Which strain along [0001] under uniaxial stress gives B2PN (R3m) a maximum zone-centre phonon frequency without LO shift of 914.3 cm⁻¹? The tolerance is 2.0 cm⁻¹. Runs with GFN1-xTB in tblite 0.8.0 settle this. Runs are available only at the following settings: 0, +0.8, +1.6 and +2.4 %.

Starting at 0 % gives a value of 953.2 cm⁻¹. The first setting tried was the outermost one available. The value it produced was too high. Only one direction is left open. The next run uses +1.6 % and returns 923.4 cm⁻¹. A straight line through the two latest points reaches the target at roughly +2.09 %. The setting +2.4 % comes closest. The run there gives 914.9 cm⁻¹. The tolerance is met. The search is complete after three runs.